The task is to find the biaxial strain in the (001) plane at which the minimum direct gap of Li2TaNbO6 (I4mm) reaches 1.83 eV, within 0.01 eV. PBEsol calculations in ABINIT provide the answer. We can run calculations only at -0.75, 0, +0.75 and +1.5 %.

A first calculation at 0 % returns 1.98 eV.

Too high. Since one point does not fix the direction, a second run at -0.75 % follows and yields 2.07 eV.

The linear estimate from the last two runs puts the target near +1.25 %. We run the closest setting, +1.5 %, and get 1.83 eV.

This is close enough to 1.83 eV to meet the tolerance, so no further runs follow.